# A target band gap among crystals that contain caesium

The goal is to find, among 16 crystals that contain caesium, a crystal with a band gap of 3.50 eV. A deviation of 0.20 eV is accepted. The band gap of each candidate is computed separately with optB88-vdW in CP2K.

Earlier calculations give the formation energy for every candidate. The following table lists them.

| candidate | structure | formation energy (eV/atom) |
|---|---|---|
| Cs2PdBr3Cl | Amm2 | -1.5327 |
| CsSnI3 | cubic perovskite | -1.2723 |
| Cs2AgSbCl6 | Fm-3m | -1.5542 |
| CsLuCdSe3 | Cmcm | -1.3985 |
| CsSnI2Br | Pmmm | -1.3673 |
| CsLaTe2 | R-3m | -1.5881 |
| CsKNaYCl6 | F-43m | -2.4122 |
| Cs2SnCl6 | Fm-3m | -1.7850 |
| Cs2Pd3S4 | Fmmm | -0.8932 |
| Cs4Bi3Cl3 | Cm | -1.2091 |
| Cs2Pt3S4 | Fmmm | -0.8722 |
| CsLuS2 | R-3m | -2.1002 |
| CsBiS2 | R-3m | -0.9448 |
| Cs2PdPt2S4 | C2/m | -0.8836 |
| CsRbNaYCl6 | F-43m | -2.4393 |
| Cs4As3Cl3 | Cm | -1.2479 |

For crystals that contain caesium, earlier results link the formation energy and the band gap. Where the formation energy is higher, the band gap is mostly smaller. This guides the selection. The first candidate is CsRbNaYCl6. Its band gap comes out as 5.09 eV. Too high, so we move to a higher formation energy. The candidate is Cs2SnCl6, at -1.7850 eV/atom. The calculation yields 2.12 eV. From a linear estimate through the last two points, the target lies at a formation energy of about -2.0890 eV/atom. CsLuS2, at -2.1002 eV/atom, comes closest and returns 2.23 eV. The result falls short of the target. So we choose CsKNaYCl6, whose formation energy is lower at -2.4122 eV/atom. Its result is 5.04 eV. After four runs, the screening stops without a suitable crystal. The wanted formation energy should lie between -2.4122 eV/atom and -2.1002 eV/atom, given the results and the rule that guided the search. No candidate left to try falls inside this window. The nearest value came from CsLuS2, with 2.23 eV.